We search for the share of P replaced by As that brings the bulk modulus of Al2B3P5 (Cm) to 108 GPa ± 1 GPa. All runs use PET-MAD-S 1.6+D3(BJ) in UPET. Calculations can be done at 40, 60, 80 and 100 % only.

First run: 60 %, giving 104 GPa. This lies below the target. A second setting, 40 %, is tried to find the direction. The result is 107 GPa. This is within the tolerance, so the search ends.